At which share of In replaced by Al does the density of In2O3 (R-3c) reach 7.02 g/cm³, within 0.20 g/cm³? Calculations with PBE in GPAW answer this. Values are available at 0, 25, 50, 75 and 100 %. Other settings have no entries.

The first run, at 100 %, gives 3.83 g/cm³. The first run used a setting at one end of the range. Its result was too low. Only settings on one side are left. The next run uses 75 % and gives 4.95 g/cm³.

A linear estimate places the target at about 29 %. So the next run is at 25 %, which gives 6.51 g/cm³. A straight line through the last two runs reaches the target at about 9 %. The nearest available setting is 0 %. It gives 7.00 g/cm³. The result is within the tolerance, so no further run is needed.